The question is which biaxial strain in the (0001) plane gives Si12Ge3Sn (R3m) an in-plane stress of -3.137 GPa, within 0.300 GPa. It is answered by calculations with r2SCAN, carried out in VASP 6.6.1. Calculations are available only at the following settings: -1.5, -0.75, +0.75 and +1.5 %.

The first run, at +0.75 %, gives 1.528 GPa. It is known that more stretching needs more tensile stress. With the current value too high, the next run therefore uses -1.5 % and returns -3.206 GPa.

That is close enough to -3.137 GPa, and no further runs are made. In total two runs were needed. By interpolation, the value would be exactly -3.137 GPa at about -1.467 %.